This search covers 11 crystals of two elements. The goal is a density of 10.43 g/cm³, within 0.50 g/cm³. Each candidate is calculated in turn with revPBE+D3(BJ) in VASP.

The mean atomic masses of all candidates are known in advance. They are shown below.

<table>
<tr><th>candidate</th><th>structure</th><th>mean atomic mass (u)</th></tr>
<tr><td>ScRu3</td><td>Cu3Au type</td><td>87.04</td></tr>
<tr><td>Al2O3</td><td>P-6m2</td><td>20.39</td></tr>
<tr><td>FePt</td><td>P4/mmm</td><td>125.46</td></tr>
<tr><td>TiAl</td><td>CsCl type</td><td>37.42</td></tr>
<tr><td>MnPt</td><td>P4/mmm</td><td>125.01</td></tr>
<tr><td>KI</td><td>rock salt</td><td>83.00</td></tr>
<tr><td>HfB</td><td>rock salt</td><td>94.65</td></tr>
<tr><td>Ta2N</td><td>CdI2 type</td><td>125.30</td></tr>
<tr><td>MoSi2</td><td>P6_222</td><td>50.71</td></tr>
<tr><td>RhH</td><td>zinc blende</td><td>51.96</td></tr>
<tr><td>PbF2</td><td>fluorite</td><td>81.73</td></tr>
</table>

Candidates are chosen with one trend in mind. In earlier results for crystals of two elements, those with a higher mean atomic mass mostly show a higher density. For PbF2, the first candidate, the density is 7.57 g/cm³. This is too low. So a crystal with a higher mean atomic mass is next: ScRu3, with 87.04 u. It gives 9.97 g/cm³. This crystal reaches 10.43 g/cm³ within the tolerance. The search stops here.